### Target minimum direct gap for Ba2HfTiO6 (P4mm): scan of biaxial strain in the (001) plane

Calculations with PBEsol0 in VASP determine the biaxial strain in the (001) plane that brings the minimum direct gap of Ba2HfTiO6 (P4mm) to 4.742 eV within 0.010 eV. Prior structure relaxation: PBEsol. Runs are possible only at -2.4, -1.2, 0, +1.2 and +2.4 %.

At 0 %: 4.779 eV.

The result is too high, but a single run does not give the direction. At +2.4 %: 4.648 eV.

A straight line through the last two runs reaches the target at about +0.7 %. The nearest available setting, +1.2 %, gives 4.714 eV.

Between 0 % and +1.2 % the result passes 4.742 eV, but neither setting is close enough. Best available: +1.2 %, 4.714 eV. Estimated crossing by linear interpolation: about +0.7 %.